We look for a crystal among 14 films that contain aluminium whose net spin moment per atom is 0.51 μB, to within 0.06 μB. Candidates are calculated one by one with PBE in CP2K.

We already have the density of states near the Fermi level of every candidate from earlier calculations. These values are:

| candidate | crystal structure | film | DOS within 0.2 eV of the Fermi level (states/eV per atom) |
|---|---|---|---|
| Al2Fe3Ru3(110) | – | 8 Å, Ru at the surface | 1.00 |
| Al2Fe3Ni5(110) | – | 9 Å, Al at the surface | 0.77 |
| Ti5Al3Si2(110) | – | 10 Å, Si at the surface | 0.82 |
| Al2Co3(0001) | – | 10 Å, Al at the surface | 0.87 |
| AlCo(100) | Pmmn | 5.4 Å | 0.56 |
| Mn4Al2BiSb(100) | – | 10 Å, Bi at the surface | 0.75 |
| AlFe3(110) | Fm-3m | 4.1 Å | 0.90 |
| AlFe(110) | CsCl type | 4.1 Å | 0.85 |
| Al2CoNi(110) | P4/mmm | 6.1 Å | 0.58 |
| Li3Al2Fe3(110) | – | 8 Å, Li at the surface | 0.68 |
| Al3CoNi2(010) | Cmmm | 6.1 Å | 0.50 |
| TiAl5Co(001) | – | 13 Å, Ti at the surface | 0.61 |
| Mn4Al2SbAs(100) | – | 10 Å, As at the surface | 0.65 |
| Mn4Al2PbSb(100) | – | 10 Å, Pb at the surface | 0.75 |

In earlier results for films that contain aluminium, the net spin moment per atom was mostly larger when the density of states near the Fermi level was higher. The next candidate is chosen with this in mind.

The first candidate is Mn4Al2BiSb(100), whose net spin moment per atom comes out at 1.42 μB. The result lies above the target, so the search moves to a lower density of states near the Fermi level. AlCo(100), at 0.56 states/eV per atom, gives 0.49 μB. This crystal meets the target of 0.51 μB, and the search stops after two runs.